Finding the biaxial strain in the (001) plane that gives SnPbTe2 (Pmma) a target density

The question is at which biaxial strain in the (001) plane the density of SnPbTe2 (Pmma) reaches 6.99 g/cm³, within 0.01 g/cm³. I approached it with PET-OMat-S calculations in UPET. Runs are possible at -1, -0.5, 0, +0.5 and +1 % and at no other settings.

At 0 %, the calculation gives 6.94 g/cm³.

Because stretching a crystal usually lowers its density, and the current value is too low, the appropriate next step is -0.5 %. The run there gives 6.97 g/cm³.

Drawing a straight line through the two most recent points puts the target near -0.83 %, so the next run is at -1 %, the closest setting available, and it yields 7.00 g/cm³.

That is close enough to the target of 6.99 g/cm³, and the search concludes after three runs.